The target is a Debye temperature of 425.35 K, within 20.00 K. There are 14 crystals that contain nitrogen to choose from. Each is calculated in turn with WC in SIESTA.

For each candidate, the known mean atomic mass is shown in the table.

\begin{tabular}{lrr}
\hline
candidate & structure & mean atomic mass (u) \\
\hline
Ti3NbN4 & Pm-3m & 36.57 \\
MgPbN2 & R-3m & 64.88 \\
Ca6Sb2AsN & Fm-3m & 57.29 \\
GaInN2 & P-4m2 & 53.14 \\
HfCdN2 & I4\_1/amd & 79.73 \\
YIn2N3 & P-3m1 & 60.09 \\
Cd3BN3 & P4/mmm & 55.72 \\
InN & zinc blende & 64.41 \\
MgSnN2 & R-3m & 42.76 \\
MgGeN2 & R-3m & 31.24 \\
GaN & rock salt & 41.87 \\
NbN & rock salt & 53.46 \\
Mg3BN3 & P4/mmm & 17.96 \\
CaMg2N2 & P-3m1 & 23.34 \\
\hline
\end{tabular}

For crystals that contain nitrogen, earlier results link the mean atomic mass and the Debye temperature. A higher mean atomic mass mostly means a lower Debye temperature. The choice of candidates follows this rule.

We start with MgPbN2, which gives 475.35 K.

The result is above the target. The next choice is HfCdN2, with a higher mean atomic mass of 79.73 u. It gives 422.73 K.

The value fits the target within the tolerance. The search ends after two runs.